Task for SiO2 (P3_121): tune the biaxial strain in the (0001) plane until the density hits 2.59 g/cm³, within 0.01 g/cm³. All runs use PBE in VASP 6.6.1. We can run the calculations only at -2.4, -1.6, -0.8 and 0 %.

The run at -1.6 % gives 2.55 g/cm³. The current value is too low. Because stretching a crystal usually lowers its density, the search continues with -2.4 % and gets 2.59 g/cm³. That lies close enough to 2.59 g/cm³, and the search ends after two runs.